Which pressure brings SrGeO3 (cubic perovskite) to the wanted density?

This report tracks a search: we vary the pressure for SrGeO3 (cubic perovskite) until its density reaches 6.22 g/cm³ within 0.02 g/cm³, calculating with PBEsol in CP2K 2026.2. We restrict the search to 0, 5, 10 and 15 GPa, since the setup allows runs at these settings only.

We start at 10 GPa and get 6.39 g/cm³. The current value is too high, and pressure raises the density. The next run therefore uses 5 GPa and returns 6.23 g/cm³. The result matches 6.22 g/cm³ within the tolerance, and the search stops after two runs.